# Finding the pressure that gives Ga2Au (antifluorite) a chosen mean nearest-neighbour distance

The pressure is adjusted until the mean nearest-neighbour distance of Ga2Au (antifluorite) lies within 0.0040 Å of 2.6028 Å. Each run uses PBEsol as implemented in the unnamed plane-wave code. The search is restricted to 0, 2.5, 5 and 10 GPa, since runs are possible at these settings alone.

Starting at 0 GPa, the calculation returns 2.6351 Å.
The value obtained so far was too high. It is known that pressure usually brings the atoms closer together. The next run therefore used 2.5 GPa, on the side this points to. It gave 2.6121 Å.
The change was in the right direction but insufficient. The search continues at 5 GPa, which yields 2.5914 Å.
The search ends without a setting that meets the target. The results for the neighbouring settings 2.5 GPa and 5 GPa enclose the target of 2.6028 Å. Both lie outside the tolerance. The better of the two is 2.5 GPa, which gives 2.6121 Å. Interpolating linearly between them gives about 3.6 GPa for the target.